Matching a target net spin moment per atom within a set of films that contain cobalt

Among 15 films that contain cobalt, we look for one with a net spin moment per atom of 1.04 μB within 0.07 μB, calculating the net spin moment per atom with PBEsol in VASP 6.6.1 for one candidate at a time. The following table shows the density of states near the Fermi level of each candidate, taken from earlier calculations.

<table>
<tr><th>candidate</th><th>crystal structure</th><th>film</th><th>DOS within 0.2 eV of the Fermi level (states/eV per atom)</th></tr>
<tr><td>MnCoMoB4(001)</td><td>–</td><td>12 Å, Mn at the surface</td><td>0.417</td></tr>
<tr><td>HfCoSi(110)</td><td>half-Heusler</td><td>8.1 Å</td><td>0.750</td></tr>
<tr><td>MnCoS2(10-10)</td><td>P-3m1</td><td>8.5 Å</td><td>0.647</td></tr>
<tr><td>CoPd(100)</td><td>Pmmn</td><td>4.0 Å</td><td>1.258</td></tr>
<tr><td>Al6CoNiRu4(010)</td><td>Cmmm</td><td>12.4 Å</td><td>0.702</td></tr>
<tr><td>BaCo2As2(101)</td><td>I4/mmm</td><td>3.7 Å</td><td>0.995</td></tr>
<tr><td>CoNi2(0001)</td><td>CdI2 type</td><td>6.0 Å</td><td>1.417</td></tr>
<tr><td>Co3Pd2(0001)</td><td>–</td><td>10 Å, Pd at the surface</td><td>1.073</td></tr>
<tr><td>CoCu3Ru(100)</td><td>–</td><td>7 Å, Ru at the surface</td><td>0.937</td></tr>
<tr><td>CoNi3B2(110)</td><td>Fmm2</td><td>7.2 Å</td><td>0.888</td></tr>
<tr><td>AlCo2Cu2(110)</td><td>Imm2</td><td>8.3 Å</td><td>0.756</td></tr>
<tr><td>Fe2CoAu(110)</td><td>Pmmm</td><td>8.5 Å</td><td>0.967</td></tr>
<tr><td>Al2Co3Cu3(10-10)</td><td>R-3m</td><td>5.8 Å</td><td>0.939</td></tr>
<tr><td>CaCo2As2(101)</td><td>I4/mmm</td><td>7.4 Å</td><td>0.602</td></tr>
<tr><td>AlFe3Co2(110)</td><td>P4/mmm</td><td>7.9 Å</td><td>0.961</td></tr>
</table>

Earlier results establish a rule that holds for films that contain cobalt: the density of states near the Fermi level and the net spin moment per atom mostly rise together. This rule steers the search.

Our first calculation, for Al2Co3Cu3(10-10), gives a net spin moment per atom of 0.42 μB. The result is too low. A higher density of states near the Fermi level points to CoPd(100), with 1.258 states/eV per atom, and the calculation gives 1.19 μB. Since the result is too high, the next candidate has a lower density of states near the Fermi level. We choose Co3Pd2(0001) (1.073 states/eV per atom) and obtain 1.09 μB. This gives 1.09 μB for Co3Pd2(0001), close enough to 1.04 μB, and three runs complete the search.